# Selection of crystals that contain oxygen with a given shear modulus

The aim is to find, among 11 crystals that contain oxygen, one with a shear modulus of 101.54 GPa within 5.00 GPa. Candidates are calculated one after the other with PBEsol in VASP. The following table gives each candidate with its volume per atom, taken from earlier calculations.

| candidate | structure | volume per atom (Å³) |
|---|---|---|
| ZnSO4 | I-4 | 15.2 |
| Cs2O | R-3m | 33.8 |
| Mg4SiSnO8 | F-43m | 10.4 |
| HfSi2SnO8 | Cmmm | 10.0 |
| Zn2SiO4 | Pbam | 9.2 |
| AgReO4 | I4_1/a | 13.5 |
| AlGaCu2O4 | P-3m1 | 10.4 |
| SrTiAl2O6 | P4/mmm | 9.8 |
| ScTaO4 | P2_1 | 10.8 |
| Ca4SbPO | I4mm | 23.3 |
| Ge3PbO8 | C2/m | 10.5 |

Among crystals that contain oxygen, a larger volume per atom has mostly gone with a lower shear modulus in earlier results, and the search uses this as a guide.

The first candidate is SrTiAl2O6, with a shear modulus of 128.22 GPa. This lies above the target. With its larger volume per atom of 13.5 Å³, AgReO4 is calculated next and gives 10.48 GPa. From a straight line through the two latest results, the target corresponds to a volume per atom of roughly 10.6 Å³. Among the remaining crystals, Ge3PbO8 (10.5 Å³) is closest. Its result is 98.95 GPa. This crystal meets the target of 101.54 GPa within the tolerance, and the search stops.